Setting the product of resistivity and mean free path of Ag (hcp) through the pressure

Here is the question. At which pressure does the product of resistivity and mean free path of Ag (hcp) reach 8.41 ×10⁻¹⁶ Ω m², within 0.02 ×10⁻¹⁶ Ω m²? We answer it with r2SCAN calculations in the unnamed plane-wave code. There are runs at 0, 1.5, 3 and 4.5 GPa. Those are the only settings we can use.

At 0 GPa, the first run gives 8.45 ×10⁻¹⁶ Ω m².

With the extreme setting yielding an excessive value in the first run, the remaining candidates all lie on a single side. The subsequent calculation at 1.5 GPa returns 8.36 ×10⁻¹⁶ Ω m².

We have bracketed 8.41 ×10⁻¹⁶ Ω m² between 0 GPa and 1.5 GPa. There is no setting between these two. Neither result is close enough. The best we have is 0 GPa, at 8.45 ×10⁻¹⁶ Ω m². Interpolating linearly, the target would sit at about 0.7 GPa.